For MgZnO2 (P3m1), the strain along [0001] under uniaxial stress is sought at which the volume per atom equals 12.34 Å³ within a tolerance of 0.01 Å³. The calculations are done with PBE in SIESTA. Only the settings -3, -2, -1 and 0 % are available for the runs.

A first run is made at -1 %. It gives 12.30 Å³. It is known that stretching a crystal usually gives it more volume. As the value so far is too low, the next setting lies on the side this indicates, and the run at 0 % gives 12.34 Å³. The target is thus met within the tolerance, and the search concludes after two runs.